The strain along [001] under uniaxial stress at which Zn6WTeN8 (Pm) reaches the mean nearest-neighbour distance I was after

For Zn6WTeN8 (Pm), I searched for the strain along [001] under uniaxial stress that sets its mean nearest-neighbour distance to 1.9748 Å, within 0.0003 Å, using SevenNet-l3i5 in SevenNet. Only the following settings could be computed: -2.4, -1.2, 0, +1.2 and +2.4 %.

At 0 %, the result is 1.9717 Å. So far the value was too low. It is well established that stretching a crystal usually moves its atoms apart, so the next setting to try was +1.2 %, and it gave 1.9741 Å. Right direction, not far enough. The next run, at +2.4 %, gives 1.9758 Å. So the target of 1.9748 Å cannot be hit with the settings on offer. It lies between the results for the neighbours +1.2 % and +2.4 %, neither within the tolerance. The best of the two is +1.2 %, with 1.9741 Å. If the value changed in a straight line between them, it would reach the target at about +1.7 %.

For completeness, here are all the runs described above, in the order I made them.

| strain (%) | mean nearest-neighbour distance (Å) |
|---|---|
| 0 | 1.9717 |
| 1.2 | 1.9741 |
| 2.4 | 1.9758 |